Finding a crystal with a given volume per atom among crystals of space group C2/m

Here it is shown how one of 10 crystals of space group C2/m can be found with a volume per atom within 0.700 Å³ of 16.428 Å³. Each calculation is made with PET-OMat-S in UPET and covers a single candidate.

Each candidate has a known mean atomic mass, and these values are listed in the following table.

| candidate | mean atomic mass (u) |
|---|---|
| Pb3Te2Se | 159.3 |
| Hf5N5O2 | 82.9 |
| Ge | 72.6 |
| Hf2TiMoC4 | 68.6 |
| Ta8Nb2C5 | 112.9 |
| VO2 | 27.6 |
| Hf2Nb4C3 | 85.0 |
| Al6Cu2Rh | 43.5 |
| Pt6SiGe3 | 141.6 |
| Pb7Te2S5 | 133.3 |

In earlier results for crystals of space group C2/m, crystals with a higher mean atomic mass mostly showed a larger volume per atom. Candidates are therefore picked with this trend in mind. To begin with, the volume per atom of VO2 is calculated. It is 12.015 Å³. This result is too low, so a crystal with a higher mean atomic mass is chosen next: Al6Cu2Rh, whose mean atomic mass is 43.5 u. It gives 16.553 Å³. With this crystal the target is reached, so no further candidates need to be calculated.